At which biaxial strain in the (100) plane does the volume per atom of Si7Ge8Sn (Pm) reach 23.44 Å³, within 0.06 Å³? Calculations with PET-OMat-S in UPET 0.3.1 answer this. Calculations can be done for -2, -1, 0, +1 and +2 % and for no other setting.

First run: at 0 %, the value is 22.82 Å³. The current value is too low. The next setting follows from physics, because stretching a crystal usually gives it more volume. We choose +2 %. It yields 23.45 Å³. This falls within the tolerance of the target value, 23.44 Å³. The search ends after two runs.